## Search among crystals of space group P2/m for a given mean nearest-neighbour distance

This search looked for a crystal among 9 crystals of space group P2/m whose mean nearest-neighbour distance came to 2.727 Å within 0.030 Å, calculating each candidate in turn with PBE in VASP. The candidates and their known values of mean atomic mass were as follows.

| candidate | mean atomic mass (u) |
|---|---|
| YSc2InN4 | 43.71 |
| ZnGaHgSb2 | 115.84 |
| Y4PClO4 | 48.60 |
| Hf2TiTaO8 | 59.48 |
| ZnGaHgBi2 | 150.73 |
| TaW2MoSi8 | 72.44 |
| Ta3NbO8 | 63.65 |
| Mg8ZnCdO10 | 26.61 |
| Li6BrF5 | 18.04 |

Among crystals of space group P2/m, a higher mean atomic mass had mostly gone with a larger mean nearest-neighbour distance in earlier results, and the candidates were chosen accordingly.

First, Ta3NbO8 was calculated, giving 2.019 Å. The result fell short of the target, and ZnGaHgBi2, whose mean atomic mass was 150.73 u, was chosen for its higher mean atomic mass. It gave 2.937 Å. A linear estimate from the last two results placed the target near a mean atomic mass of 130.81 u. The closest remaining candidate was ZnGaHgSb2, at 115.84 u, which gave 2.893 Å. Since the value was above the target, the search moved to a lower mean atomic mass with TaW2MoSi8, at 72.44 u, which gave 2.631 Å. After four runs, the search was closed with no crystal found. The guiding rule and the earlier results placed the mean atomic mass of the wanted crystal between 72.44 u and 115.84 u. No candidate left to try lay in this interval. The nearest value obtained was 2.631 Å, for TaW2MoSi8.